A substitution energy of 2.81 eV, within 0.20 eV, is the target for a search among 14 tin-doped crystals. The calculations use PET-MAD-S 1.6 in UPET, one candidate after another. Earlier calculations give the distance to the site's neighbours of each candidate:

```json
[
  {"candidate": "Al6Ge5", "crystal structure": "R-3c", "defect": "Sn-doped, cell of 44 atoms", "mean distance to neighbours (Å)": 2.75},
  {"candidate": "MgCuSi", "crystal structure": "P-62m", "defect": "Sn-doped, cell of 27 atoms", "mean distance to neighbours (Å)": 2.75},
  {"candidate": "Al2Ga4PN5", "crystal structure": "P3m1", "defect": "Sn-doped, cell of 48 atoms", "mean distance to neighbours (Å)": 2.07},
  {"candidate": "AlCu", "crystal structure": "R-3m", "defect": "Sn-doped, cell of 32 atoms", "mean distance to neighbours (Å)": 2.79},
  {"candidate": "CuSbS2", "crystal structure": "Pnma", "defect": "Sn-doped, cell of 32 atoms", "mean distance to neighbours (Å)": 2.63},
  {"candidate": "InAlSb2", "crystal structure": "R3m", "defect": "Sn-doped, cell of 28 atoms", "mean distance to neighbours (Å)": 2.70},
  {"candidate": "CdAgSb", "crystal structure": "half-Heusler", "defect": "Sn-doped, cell of 24 atoms", "mean distance to neighbours (Å)": 2.85},
  {"candidate": "Al4Ga2As5P", "crystal structure": "Cm", "defect": "Sn-doped, cell of 36 atoms", "mean distance to neighbours (Å)": 2.57},
  {"candidate": "ZnAl4Pd", "crystal structure": "I422", "defect": "Sn-doped, cell of 24 atoms", "mean distance to neighbours (Å)": 2.78},
  {"candidate": "ZrTi2N3", "crystal structure": "I4/mmm", "defect": "Sn-doped, cell of 30 atoms", "mean distance to neighbours (Å)": 2.22},
  {"candidate": "ZnAl2O4", "crystal structure": "spinel", "defect": "Sn-doped, cell of 28 atoms", "mean distance to neighbours (Å)": 2.07},
  {"candidate": "Ti4AlGa3", "crystal structure": "Pmmm", "defect": "Sn-doped, cell of 32 atoms", "mean distance to neighbours (Å)": 2.87},
  {"candidate": "InAgO2", "crystal structure": "P6_3/mmc", "defect": "Sn-doped, cell of 32 atoms", "mean distance to neighbours (Å)": 2.10},
  {"candidate": "TaNb3N4", "crystal structure": "P-6m2", "defect": "Sn-doped, cell of 24 atoms", "mean distance to neighbours (Å)": 2.39}
]
```

Earlier results for tin-doped crystals show that those with a larger distance to the site's neighbours mostly have a lower substitution energy. This guides the choice among the candidates. First comes Sn-doped ZnAl4Pd. Its substitution energy is 1.41 eV. Since the value lies below the target, Sn-doped Al4Ga2As5P is chosen next for its smaller distance to the site's neighbours of 2.57 Å. It yields 2.67 eV. The result lies within the tolerance, so this crystal is the one sought. The search took two runs.